## Finding the share of Ga replaced by Al that sets the lattice parameter c of GaN (P4_2/mnm)

At which share of Ga replaced by Al does the lattice parameter c of GaN (P4_2/mnm) reach 3.141 Å, within 0.004 Å? Calculations with r2SCAN in the unnamed code answer this. Only the values 0, 25, 50, 75 and 100 % can be sampled in the calculations.

At 25 %, the first run gives 3.162 Å. The result is above the target. A single run cannot show the direction, so the next run is at 0 %. It gives 3.183 Å. The last two runs, joined by a straight line, point to about 50 %. At 50 %, the nearest available setting, the result is 3.142 Å. This result lies close enough to the target of 3.141 Å. The search stops after three runs.